Calculations with PBEsol in VASP are used to search 15 crystals of three elements for one whose mean nearest-neighbour distance comes to 2.514 Å, allowing a deviation of 0.030 Å, with one candidate calculated at a time.

For all candidates the mean atomic mass is known in advance, as the following table shows.

```json
[
  {"candidate": "CaPd2Si2 (Fmmm)", "mean atomic mass (u)": 61.8},
  {"candidate": "Ta3NbNi8 (P3m1)", "mean atomic mass (u)": 92.1},
  {"candidate": "La3ScIn4 (I4mm)", "mean atomic mass (u)": 115.1},
  {"candidate": "ScCu2Si2 (I4/mmm)", "mean atomic mass (u)": 45.6},
  {"candidate": "ScCoTe (half-Heusler)", "mean atomic mass (u)": 77.2},
  {"candidate": "MgCuO2 (I4_1/amd)", "mean atomic mass (u)": 30.0},
  {"candidate": "AlGaCu6 (Pmm2)", "mean atomic mass (u)": 59.7},
  {"candidate": "SrCaF4 (P4/nmm)", "mean atomic mass (u)": 33.9},
  {"candidate": "HfVO4 (P2_1/c)", "mean atomic mass (u)": 48.9},
  {"candidate": "NbPF (Cmmm)", "mean atomic mass (u)": 47.6},
  {"candidate": "Fe2PBr (R-3m)", "mean atomic mass (u)": 55.6},
  {"candidate": "Li3YBr6 (Fm-3m)", "mean atomic mass (u)": 58.9},
  {"candidate": "Al8Ru3Os (Immm)", "mean atomic mass (u)": 59.1},
  {"candidate": "Cu3Pd3Sn2 (Pmm2)", "mean atomic mass (u)": 93.4},
  {"candidate": "CsNbS3 (Amm2)", "mean atomic mass (u)": 64.4}
]
```

For crystals of three elements, earlier results indicate that a higher mean atomic mass mostly comes with a larger mean nearest-neighbour distance. This relation is used to direct the search.

The first crystal calculated is ScCu2Si2, which gives 2.421 Å. Since this is too low, a crystal with a higher mean atomic mass is taken next: Fe2PBr, with a mean atomic mass of 55.6 u, which gives 2.322 Å. This result for Fe2PBr departs from the expected trend and moves away from the target, a sign that other factors besides the mean atomic mass play a part. The search is therefore continued. With the value too low, the next choice is CsNbS3, which has a higher mean atomic mass of 64.4 u and gives 2.511 Å. With this result, the crystal in question is identified as the one that was sought, after three runs in total.